The aim is to find, among 10 crystals of three elements, one with a band gap of 4.119 eV to within 0.100 eV. Candidates are calculated one after another using mBJ in VASP. Structural relaxation preceded the calculations and was carried out with LDA. Each candidate's mean atomic mass, known beforehand, is given in the following table.

```
candidate,mean atomic mass (u)
MgZn2O3 (Imm2),34
AlGaO3 (R32),29
SnSiO4 (Cmmm),35
HfHg2Se4 (I-4),128
TiSiO4 (Cmmm),23
Ge2SiN4 (Pm),33
MgZn2Se3 (Imm2),65
ZnCdTe2 (P-4m2),108
RbScO2 (R-3m),41
HfSnN2 (Ima2),81
```

For crystals of three elements, earlier results indicate that the band gap is mostly smaller where the mean atomic mass is higher. This trend guides the choice.

Calculation begins with Ge2SiN4, which gives 4.297 eV. A higher mean atomic mass is needed after this high result, and SnSiO4, at 35 u, is calculated next, giving 4.075 eV. In total two runs were needed to find the crystal that was looked for.